### Ta (bcc): finding the share of Ta replaced by Nb that gives the wanted volume per atom

Goal for Ta (bcc): find the share of Ta replaced by Nb that gives a volume per atom of 18.30 Å³, to within 0.01 Å³. Runs are done in VASP 6.6.1 at the PBE level. Calculations are limited to 0, 25, 50, 75 and 100 %.

At 25 % the result is 18.24 Å³. Too low so far, and one run does not show which way to go. A second run at 50 % gives 18.19 Å³. The last step went the wrong way. On the other side, at 0 %, the value is 18.30 Å³. Close enough to 18.30 Å³. Stopped after three runs.